This entry tracks a search for the biaxial strain in the (100) plane that brings the minimum direct gap of WMoPb2O8 (I-4) to 3.011 eV, within 0.006 eV, using PBE calculations in GPAW 26.7.0. Calculations are available only at the following settings: -1.5, 0, +1.5 and +3 %.

Starting from 0 %, the first result is 2.998 eV. Too low so far, and one point is not enough to choose a direction. The second run, at +3 %, gives 3.038 eV. From the last two runs, a linear estimate places the target at about +1.0 %. At +1.5 %, the closest available setting, the result is 3.014 eV. That is close enough to the target of 3.011 eV, and the search ends.